Goal: find the biaxial strain in the (001) plane that brings the in-plane stress of SrIr2 (cubic Laves) to -4.8 GPa, give or take 0.7 GPa. Method: PBEsol, code: the unnamed code. Only -3, -1.5, +1.5 and +3 % are available as settings for a run.

A first calculation at -1.5 % yields -3.2 GPa.
Our last value was too high, and since more stretching needs more tensile stress, we know where to look next. The run at -3 % gives -6.8 GPa.
The search ends without a match. The target of -4.8 GPa lies between the results for -3 % and -1.5 %, which are neighbouring settings, but neither result is within the tolerance. The closer one is -1.5 %, with -3.2 GPa. A straight line between the two results reaches the target at about -2.2 %.